Looking for the strain along [001] under uniaxial stress that gives InP (zinc blende) the wanted volume per atom

Task: tune the strain along [001] under uniaxial stress until InP (zinc blende) has a volume per atom of 25.316 Å³, within 0.008 Å³. All runs are Vashishta in LAMMPS. The available settings are limited to -0.75, 0, +0.75 and +1.5 %, and the answer must be sought among these.

At 0 % the first run comes out at 25.262 Å³. The value so far is too low. Since stretching a crystal usually gives it more volume, the next run uses +0.75 %, which gives 25.316 Å³. That matches 25.316 Å³ within the tolerance. Search finished.